Tuning the volume per atom of NbVO5 (Cm) through the biaxial strain in the (001) plane

This search seeks the biaxial strain in the (001) plane for which the volume per atom of NbVO5 (Cm) equals 12.79 Å³ within 0.02 Å³. All runs are PBEsol calculations in VASP. Only the settings -3.6, -2.4, -1.2 and 0 % are available for calculation.

Starting at -2.4 %, the result is 12.68 Å³.

The last result was too low. The relevant physical fact is that stretching a crystal usually gives it more volume. Accordingly, 0 % was chosen next. This run gave 12.94 Å³.

From a straight line through the last two results, the target lies at about -1.4 %. The next run is at -1.2 % and gives 12.79 Å³.

This is within the tolerance. The search is complete.